# Searching crystals of space group Pmmm for a wanted Fermi velocity

Among 13 crystals of space group Pmmm, which one reaches a Fermi velocity of 2.45 ×10⁵ m/s within 0.20 ×10⁵ m/s? The Fermi velocity is calculated for a single candidate at a time, using PBEsol in GPAW.

The following table summarises what earlier calculations tell us about the volume per atom of each candidate.

| candidate | volume per atom (Å³) |
|---|---|
| MnFeCoPt | 11.78 |
| TiTaRe2 | 15.34 |
| ZrTaSi2 | 16.43 |
| TaCoRhRu | 13.49 |
| AlCo2Ni | 11.05 |
| TiAlCoRh | 13.08 |
| NbPtSi2 | 14.40 |
| TaW2Mo | 16.00 |
| HfRu2W | 15.61 |
| FeNiPt2 | 13.18 |
| TaNbMo2 | 16.30 |
| CdCu3 | 13.40 |
| ZrNbSiGe | 16.97 |

Among crystals of space group Pmmm, a larger volume per atom has mostly gone together with a higher Fermi velocity in earlier results. This helps us decide which candidate to try.

Our first choice is ZrNbSiGe. Its Fermi velocity is 5.22 ×10⁵ m/s. The value is too high. NbPtSi2 has a smaller volume per atom, namely 14.40 Å³, so it comes next, giving 4.94 ×10⁵ m/s. The result is above the target, so we pick a crystal with a smaller volume per atom. MnFeCoPt, at 11.78 Å³, gives 2.57 ×10⁵ m/s. This crystal meets the target of 2.45 ×10⁵ m/s within the tolerance, which ends the search after three runs.